The question here is which of 12 crystals of two elements has a longitudinal speed of sound of 6.85 km/s, within 0.20 km/s, with the longitudinal speed of sound calculated for one candidate at a time at the vdW-DF-C09 level in SIESTA. Each candidate's mean atomic mass, known from the outset, is collected in the table that follows.

```
candidate	structure	mean atomic mass (u)
RuW	WC type	142
K2Se	antifluorite	52
Ni3Si	Cu3Au type	51
RhW	WC type	143
SnSb	rock salt	120
VRh3	Cu3Au type	90
GaP	wurtzite	50
BP	wurtzite	21
HfZn2	cubic Laves	103
RuO2	Pa-3	44
AgAu	P4/mmm	152
LaAu	CsCl type	168
```

Earlier results for crystals of two elements point to a common trend: where the mean atomic mass is higher, the longitudinal speed of sound is mostly lower. This relation guided the choice of candidates. The first candidate is RuW, whose longitudinal speed of sound comes out as 5.60 km/s. Since the target is undershot, the next candidate is SnSb, whose mean atomic mass is lower at 120 u, and it returns 3.68 km/s. The result for SnSb has moved away from the target, contrary to the rule of thumb, so the mean atomic mass is evidently not all that matters. As the result falls short of the target, the search turns to a crystal with a lower mean atomic mass, namely K2Se (52 u), and obtains 3.54 km/s. The value for K2Se departs from the target rather than approaching it, a reminder that the mean atomic mass is not the only factor involved. Because the last value is too low, BP is chosen next for its lower mean atomic mass of 21 u, yielding 11.33 km/s. On a linear estimate from the two latest results, the target corresponds to a mean atomic mass of roughly 39 u, so RuO2 (44 u), the closest of those left, is calculated next and yields 8.26 km/s. A straight line through the last two points indicates a mean atomic mass of about 55 u, and Ni3Si, whose mean atomic mass of 51 u is the nearest among the rest, returns 6.82 km/s. This crystal is therefore the one that was sought, and the search ended there.